At which pressure does the minimum direct gap of BN (wurtzite) reach 8.255 eV, within 0.007 eV? PBEsol calculations in VASP answer this. Calculations are available only at 0, 3, 6 and 9 GPa.

A first calculation at 0 GPa yields 8.200 eV.

Because the first run, at the end of the range, gave too low a value, all remaining candidates lie on one side. The next is 6 GPa, with a result of 8.272 eV.

The target lies between the results at 0 GPa and 6 GPa, so 3 GPa is next. It gives 8.237 eV.

Settings 3 GPa and 6 GPa are adjacent and their results enclose the target of 8.255 eV. Neither lies within the tolerance, so the search ends without a match. The nearest result is 8.272 eV, from 6 GPa. Interpolating linearly gives about 4.5 GPa.

In the following table, the runs are listed in the order in which they were carried out.

\begin{tabular}{lr}
\hline
pressure (GPa) & minimum direct gap (eV) \\
\hline
0 & 8.200 \\
6 & 8.272 \\
3 & 8.237 \\
\hline
\end{tabular}